Using PBEsol in SIESTA, we look for the share of Li replaced by Na that brings the mean nearest-neighbour distance of LiH (rock salt) to 2.127 Å, within 0.020 Å. Now, runs can be done at 0, 25, 50, 75 and 100 %, but not at any other setting.

Our opening run at 100 % yields 2.400 Å.

The first run lay at the limit of the available settings, and its value is too high. Of the settings left, 75 % is taken next. The result is 2.323 Å.

A straight line through the last two runs reaches the target at about 11 %. The nearest setting we can use is 0 %, and it gives 2.000 Å.

Following a straight line through the last two results lands us near 29 %. Running at the closest setting, 25 %, we get 2.128 Å.

That is close enough, and with four runs made the search is finished.